Problem: which of 14 films that contain selenium has an ionisation energy of 4.331 eV, within 0.070 eV? The ionisation energy is calculated for one candidate at a time with PBEsol in Quantum ESPRESSO 7.5. Before starting, we collect the band gap of each candidate from earlier calculations in a table.

\begin{tabular}{lrrr}
\hline
candidate & crystal structure & film & band gap (eV) \\
\hline
InAgSeS(11-20) & R3m & 3.8 Å & 2.53 \\
Zn5TeSe3S(010) & Imm2 & 6.0 Å & 1.50 \\
BaSeS(010) & Cc & 9.6 Å & 1.36 \\
Sn4PbTe4Se(100) & I4/mmm & 8.8 Å & 0.25 \\
SnPb2Te2Se(11-20) & P-3m1 & 8.9 Å & 0.64 \\
MgZnSe2(11-20) & P3m1 & 8.2 Å & 2.39 \\
Zn2CdSe3(11-20) & P3m1 & 4.1 Å & 2.18 \\
SnPbSe2(11-20) & R-3m & 8.5 Å & 0.79 \\
GeSn2Te2Se(11-20) & P3m1 & 4.3 Å & 0.76 \\
Mg2Zn2SeS3(11-20) & P3m1 & 9.8 Å & 2.49 \\
Bi2SeO2(101) & I4/mmm & 11.1 Å & 1.31 \\
SnPb4TeSe4(11-20) & R3m & 4.3 Å & 1.28 \\
MnSeO3(100) & Pnma & 12.0 Å & 0.73 \\
PtGeSe(100) & Pca2\_1 & 6.0 Å & 0.86 \\
\hline
\end{tabular}

To guide the choice, we use a trend from earlier results for films that contain selenium: those with a larger band gap mostly have a higher ionisation energy. For Mg2Zn2SeS3(11-20), the first candidate, the result is 5.949 eV. Too high, then. Next is SnPb2Te2Se(11-20), whose band gap of 0.64 eV is smaller, and it yields 4.604 eV. Next, a linear estimate gives a band gap of about 0.26 eV, and Sn4PbTe4Se(100), with 0.25 eV, is the closest candidate left. It gives 4.383 eV. This is the crystal we were looking for, so the search ends.